Here is a search problem. Which of these 13 point defects in crystals that contain sulfur has a change in volume per atom of 2.799 % to within 0.200 %? We answer it with MACE at the MACE-MPA-0+D3(BJ) level, one candidate after another. Here is the distance to the site's neighbours of each candidate, taken from earlier calculations.

| candidate | crystal structure | defect | mean distance to neighbours (Å) |
|---|---|---|---|
| In8Te3Se3S2 | P3m1 | 4.17% Si | 2.437 |
| ZrSnSeS3 | P3m1 | N-doped, cell of 24 atoms | 2.167 |
| KYS2 | R-3m | 25% As | 2.916 |
| Mo4Se3S5 | P3m1 | P-doped, cell of 36 atoms | 2.410 |
| Cd2SeSO8 | Pm | Ag-doped, cell of 24 atoms | 2.342 |
| CdCuAgSiS4 | I-4 | Tl-doped, cell of 32 atoms | 2.741 |
| WMoS4 | R3m | Sb-doped, cell of 24 atoms | 2.734 |
| Al8Se7S | P3m1 | Te-doped, cell of 64 atoms | 2.627 |
| W2Mo2SeS7 | Cm | Sb-doped, cell of 24 atoms | 2.568 |
| TiS3 | P2_1/m | 4.17% Cl, +0.75% biaxial strain in the (001) plane | 2.516 |
| SnSeS | P-3m1 | 12.5% Ta, −0.8% biaxial strain in the (0001) plane | 2.542 |
| Mo2TeSe2S | P3m1 | As-doped, cell of 36 atoms | 2.562 |
| ZrS2 | CdI2 type | P-doped, cell of 27 atoms | 2.568 |

For point defects in crystals that contain sulfur, earlier results show the distance to the site's neighbours and the change in volume per atom mostly rising together, so a larger distance to the site's neighbours suggests a larger change in volume per atom. That guides our choice. The first candidate is P-doped Mo4Se3S5. Its change in volume per atom comes out as -0.300 %. Being below the target, the result points to a larger distance to the site's neighbours. For Tl-doped CdCuAgSiS4 (distance to the site's neighbours 2.741 Å), the calculation gave 1.284 %. Since the result is too low, KYS2 with 25% As comes next. Its distance to the site's neighbours of 2.916 Å is larger. The calculation gives 2.789 %. This crystal meets the target, and we have found it after three runs.